Using CHGNet 0.3.0 in the chgnet package, the mean nearest-neighbour distance of 8 crystals that contain niobium is calculated one candidate at a time until one lies within 0.030 Å of 2.734 Å.

The table below gives the known mean atomic mass of every candidate.

| candidate | structure | mean atomic mass (u) |
|---|---|---|
| NbInO4 | Cmmm | 45 |
| NbMoC2 | Pmm2 | 53 |
| NbO2 | C2/m | 42 |
| NbO2F | P4/mmm | 36 |
| Nb5MoN6 | P-6m2 | 54 |
| Nb2Mo5 | Fmmm | 95 |
| NbSnPb2O6 | P4/mmm | 72 |
| Nb3Ga2W3 | R32 | 121 |

Earlier results for crystals that contain niobium show that those with a higher mean atomic mass mostly have a larger mean nearest-neighbour distance. This trend guides the choice of candidates.

1. The first candidate is NbInO4, with a mean nearest-neighbour distance of 2.034 Å.
2. The value is too low, so we turn to Nb2Mo5, whose mean atomic mass is higher at 95 u. Its result is 2.738 Å.

The crystal matches the target value 2.734 Å within the tolerance, which ends the search.